This section looks for a shear modulus of 46.3 GPa among 16 crystals that contain germanium, with a tolerance of 3.0 GPa. Calculations use SevenNet-0 in SevenNet and are done one by one. For each candidate, the mean nearest-neighbour distance from earlier calculations is shown in the table.

```
candidate,structure,mean nearest-neighbour distance (Å)
Mg2GeSnO6,R3,1.979
ZnGeAs2,I-42d,2.481
ZnGe2O5,P-1,1.832
Cu4SiGeTe6,Cm,2.573
CoSiGe,P4/nmm,2.374
ZrHfGe2O8,P2,1.918
In2SiGeO7,Cm,1.772
GeC,zinc blende,1.992
BaAl2AuGe,I4mm,2.759
Ni4Si3Ge,P2_1/m,2.312
CeGeO4,I4_1/a,1.882
SrCa6Ge,P4/mmm,3.527
MgGeN2,I-42d,1.942
MgGeO3,R32,1.950
BaLuAl4Ge4,P2/m,2.659
Sr2GeTe3,P-3m1,3.215
```

Among crystals that contain germanium, earlier results link a larger mean nearest-neighbour distance to a lower shear modulus in most cases. We use this to choose.

A first calculation on ZrHfGe2O8 gives 35.9 GPa.

Too low. Next is In2SiGeO7, whose mean nearest-neighbour distance is smaller at 1.772 Å. The result is 48.1 GPa.

That is within the tolerance, so this crystal is the one sought. The search took two runs.